## The strain along [010] under uniaxial stress required for a given mean nearest-neighbour distance of Hf2TiSnO8 (Immm)

Calculations with PBEsol in VASP are used to find the strain along [010] under uniaxial stress at which the mean nearest-neighbour distance of Hf2TiSnO8 (Immm) comes to 2.002 Å, allowing a deviation of 0.001 Å. The available settings are restricted to -0.75, 0, +0.75 and +1.5 %, and no intermediate values can be computed.

At +0.75 %, the starting point, the result is 2.012 Å. The next run uses 0 % and gives 2.007 Å. This setting was chosen because the value so far was too high, and stretching a crystal usually moves its atoms apart. A linear estimate from the last two results places the target near -0.75 %. The run is therefore made at -0.75 %, the closest setting available, and yields 2.002 Å. The deviation from the target is within the tolerance, and the search ends here.

All runs discussed in this entry are summarised in the table below, in chronological order.

| strain (%) | mean nearest-neighbour distance (Å) |
|---|---|
| 0.75 | 2.012 |
| 0 | 2.007 |
| -0.75 | 2.002 |